# Tuning the volume per atom of HfPtSi (Pnma) by strain along [001] under uniaxial stress

For HfPtSi (Pnma), the volume per atom depends on the strain along [001] under uniaxial stress. This search finds the strain along [001] under uniaxial stress that gives a volume per atom of 15.529 Å³, within 0.020 Å³. The calculations are done with PET-OMat-S+D3(BJ) in UPET. Calculations are restricted to the settings -3, -1.5, 0, +1.5 and +3 %.

The starting setting is 0 %. The calculated value there is 15.710 Å³. The current value is too high. It is known that stretching a crystal usually gives it more volume. The search therefore moves to -1.5 %, which gives 15.611 Å³.

A straight line through the last two runs reaches the target at about -2.7 %. The nearest available setting is -3 %. The run at -3 % gives 15.519 Å³. This value lies within the tolerance. The search is complete after three runs.